Thickness of a film with (100) faces as a means to set the density of states near the Fermi level of TaAl3 (I4/mmm)

This section finds the thickness of a film with (100) faces at which TaAl3 (I4/mmm) has a density of states near the Fermi level of 0.99 states/eV per atom, within 0.03 states/eV per atom. The runs use PBE in CP2K. The available runs are limited to 3.9, 5.8, 7.7 and 9.7 Å.

A first run is made at 9.7 Å. The result is 0.43 states/eV per atom.
Too low a result at the end of the range leaves only one direction open. The first run gave such a result. The next run therefore uses 7.7 Å. It yields 0.51 states/eV per atom.
This is closer, but still short of the target. The next run goes on to 3.9 Å. It gives 1.00 states/eV per atom.
That is within the tolerance, so no further run is needed.

The table below lists all runs in the order in which they were made.

```
thickness (Å)  DOS within 0.2 eV of the Fermi level (states/eV per atom)
9.7                                                                 0.43
7.7                                                                 0.51
3.9                                                                 1.00
```